# Target band gap: a search among crystals that contain aluminium

Which of these 12 crystals that contain aluminium has a band gap of 5.645 eV, to within 0.200 eV? We find out by calculating candidates one after another with HSE03 in VASP. The crystal structures had been relaxed beforehand with PBEsol.

The table gives the mean atomic mass of each candidate, which is known in advance.

```
candidate	mean atomic mass (u)
AlCuS2 (I-42d)	38.7
AlGaInSb3 (P3m1)	96.1
Sc9Al2InN12 (C2/m)	30.9
Al4Sb2AsP (Pm)	57.2
InAlSb2 (P3m1)	96.3
AlGa3As2P2 (Cm)	56.0
AlInP2 (P3m1)	50.9
Al12W (Im-3)	39.0
AlInCu2O4 (P2/m)	41.6
AlIn2P3 (Cc)	58.3
Y2ScAlO6 (P-6m2)	34.6
AlN (rock salt)	20.5
```

Earlier results for crystals that contain aluminium show that a higher mean atomic mass mostly goes with a smaller band gap. We use that to guide the choice. For the first candidate, InAlSb2, the band gap is 1.025 eV. Below target, so on to Sc9Al2InN12, where the mean atomic mass is lower (30.9 u). It gives 1.302 eV. That is too low, so we move to a crystal with a lower mean atomic mass: AlN, at 20.5 u. It gives 5.715 eV. The search is done, since this crystal is the match. Total: three runs.